Using LDA in CP2K 2026.2, we look for the biaxial strain in the (001) plane that brings the volume per atom of CsMn2P2 (I4/mmm) to 19.92 Å³, within 0.04 Å³. Here the calculation accepts only a few settings, namely -1.6, -0.8, 0, +0.8 and +1.6 %.

We start with -0.8 % and obtain 19.65 Å³.

So far the result is too low. We know that stretching a crystal usually gives it more volume. This points us to +0.8 %, and the run there gives 20.03 Å³.

The last two runs, joined by a straight line, put the target at about +0.34 %. We take 0 % as the nearest setting and find 19.84 Å³.

Settings 0 % and +0.8 % are neighbours, and their results bracket 19.92 Å³. Neither result is close enough. We report 0 % as the closest, at 19.84 Å³, and a linear interpolation puts the target near +0.34 %.